Screening crystals of space group Immm that contain oxygen for a target effective electron mass

The task is to find which of 8 crystals of space group Immm that contain oxygen has an effective electron mass of 0.49 mₑ, within 0.01 mₑ. We shall calculate the effective electron mass with PBEsol in ABINIT, taking one candidate after another.

Before we begin, it helps to look at the band gap of each candidate, known from earlier calculations.

| candidate | band gap (eV) |
|---|---|
| HfSiGe2O8 | 2.37 |
| HfSiSn2O8 | 2.04 |
| Si2GeSnO8 | 2.45 |
| HfSi2SnO8 | 2.52 |
| HfSn3O8 | 1.64 |
| Zr2HfO6 | 3.39 |
| Hf3SnO8 | 2.67 |
| Si2SnCO8 | 2.67 |

Earlier results for crystals of space group Immm that contain oxygen show that those with a larger band gap mostly have a larger effective electron mass. We use this to guide our choice.

Our first calculation is for Si2GeSnO8, and it gives 0.31 mₑ. We are below the target, so we go to Hf3SnO8, whose band gap is larger at 2.67 eV. This gives 0.49 mₑ. That is within the tolerance. Hf3SnO8 has the required value, 0.49 mₑ, found in two runs.